Here I determine the share of Br replaced by Cl at which SrHBr (P4/nmm) reaches a density of 3.52 g/cm³, within 0.04 g/cm³, by calculation with PET-OMat-S in UPET 0.3.1. For the calculations, I am limited to 0, 25, 50, 75 and 100 %.

The first run, at 50 %, gives 3.80 g/cm³. The value is above the target. To learn which direction lowers it, I run a second point at 25 % and get 3.99 g/cm³. That moved away from the target. I turn back and run at 75 %, which gives 3.63 g/cm³. The straight line through the last two runs crosses the target at about 90 %. I therefore calculate at 100 %, the nearest setting, which yields 3.43 g/cm³. The results for 75 % and 100 % lie on either side of the target of 3.52 g/cm³, and there is no setting between them. Neither is within the tolerance. The closer one is 100 %, with 3.43 g/cm³. By linear interpolation the target corresponds to about 89 %.

For reference, here are all the runs described above, in the order they were carried out.

| share replaced (%) | density (g/cm³) |
|---|---|
| 50 | 3.80 |
| 25 | 3.99 |
| 75 | 3.63 |
| 100 | 3.43 |